## Target formation energy: candidates among crystals that contain carbon

Among 13 crystals that contain carbon, we look for a formation energy of 0.451 eV/atom within 0.050 eV/atom, calculating one candidate after another with PBE in GPAW.

Below is the volume per atom of each candidate, as obtained in earlier calculations.

```
candidate	structure	volume per atom (Å³)
TiSi4SnC4	P3m1	13.37
TaNb2CN2	Immm	10.93
Nb2Si3C5	P3m1	12.03
TaSnPbC	P3m1	22.09
Si3Ge4Sn2C	P3m1	22.45
NbVCO	R3m	10.57
Nb2SiC	R-3m	14.22
Ti3AlC2	P6_3/mmc	12.77
Si2C	C222_1	12.48
HfVCN	P4/mmm	10.84
SiSn2C	Pmm2	21.45
SiC3	P-4m2	8.08
Si5SnC6	P3m1	11.46
```

Candidates are chosen using a trend seen in earlier results for crystals that contain carbon. Those with a larger volume per atom mostly show a higher formation energy.

We begin with Ti3AlC2, which gives -0.814 eV/atom.

Too low. The next choice is TaSnPbC, whose volume per atom of 22.09 Å³ is larger, and its result is 0.709 eV/atom.

A straight line through the last two results puts the target at a volume per atom of about 20.51 Å³. Of the remaining candidates, SiSn2C comes nearest (21.45 Å³), and it gives 0.472 eV/atom.

With this, the crystal that was looked for is found.